**Tuning the mean nearest-neighbour distance of KLiTe (P4/nmm) by pressure**

Calculations with PBEsol, run in Quantum ESPRESSO 7.5, were set up to find the pressure at which the mean nearest-neighbour distance of KLiTe (P4/nmm) reached 3.015 Å, give or take 0.006 Å. Only a fixed set of settings was available for the simulations: 0, 1, 2 and 4 GPa.

Starting at 0 GPa, the calculation returned 3.051 Å.
The value so far was too high. Since pressure usually brings the atoms closer together, the next run used 2 GPa, which gave 2.980 Å.
Fitting a straight line to the last two runs gave an estimate of about 1.0 GPa. The closest available setting was 1 GPa, and it yielded 3.013 Å.
That settled it. The result lay within the tolerance, and three runs had been enough.